The task is to determine the biaxial strain in the (0001) plane that brings the density of Si5SnC6 (P3m1) to 3.817 g/cm³ within 0.007 g/cm³. All runs use GFN1-xTB in tblite. Only the settings 0, +0.75, +1.5 and +2.25 % can be run.

Starting at 0 %, the calculation gives 3.955 g/cm³. Status: too high. Because stretching a crystal usually lowers its density, the search moves to +0.75 %, which yields 3.908 g/cm³.

A straight line through the last two runs reaches the target at about +2.20 %. The nearest available setting is +2.25 %, which gives 3.814 g/cm³. This satisfies the tolerance, so no further runs are needed. Total: three runs.